## Finding the biaxial strain in the (001) plane that gives Sr2Ti2Sb2OF2 (I4/mmm) a chosen mean nearest-neighbour distance

Using CP2K with optB88-vdW, we search for the biaxial strain in the (001) plane at which Sr2Ti2Sb2OF2 (I4/mmm) reaches a mean nearest-neighbour distance of 2.466 Å, within 0.002 Å. Calculations are available only at the following settings: -1, 0, +1 and +2 %.

Our starting point is 0 %, which gives 2.444 Å. The value so far is too low. Since stretching a crystal usually moves its atoms apart, the next setting should lie on the side this indicates, so we try +2 %. It gives 2.466 Å. That is close enough to 2.466 Å, and the search stops after two runs.